Which biaxial strain in the (001) plane gives WMo3Te4S4 (Pm) a density of 6.89 g/cm³, within 0.03 g/cm³? We address this with rev-vdW-DF2 calculations in VASP 6.6.1. Calculations are available only at -3, -1.5, 0, +1.5 and +3 %.

We start at 0 %. This gives 7.05 g/cm³. The result to date is too high. The next step follows from the fact that stretching a crystal usually lowers its density. Setting +1.5 % gives 6.89 g/cm³. It matches 6.89 g/cm³ within the tolerance. The search ends after two runs.